### Crystals of space group Pn-3m: search by density

Target: density = 3.009 g/cm³ ± 0.200 g/cm³. Candidates: 14 crystals of space group Pn-3m. Method: PBE in VASP 6.6.1, one candidate per run. The mean atomic mass of each candidate, known beforehand, is given in the table.

```
candidate  mean atomic mass (u)
Os2N                     131.49
Sb2S                      91.86
Y2Ga                      82.51
Cu2W                     103.64
Ga2Si                     55.84
Rh2O                      73.94
NiGe2                     67.98
Ga2As                     71.46
Sn2C3                     54.69
B3P2                      18.88
Tl2Ge                    160.46
Cd3TeO2                   82.80
Pb2O                     143.47
CsH2                      44.98
```

Among crystals of space group Pn-3m, a higher mean atomic mass has in earlier results mostly gone with a higher density. The choice of candidates follows this rule.

Sb2S is calculated first. Its density is 4.379 g/cm³. The value is above the target, which calls for a lower mean atomic mass. Rh2O, at 73.94 u, gives 8.561 g/cm³. The result for Rh2O does not follow the rule of thumb and moves away from the target. The mean atomic mass alone does not govern the outcome. The search continues. Since the value lies above the target, B3P2 is chosen for its lower mean atomic mass of 18.88 u. It yields 2.968 g/cm³. This is the crystal sought. The search is complete after three runs.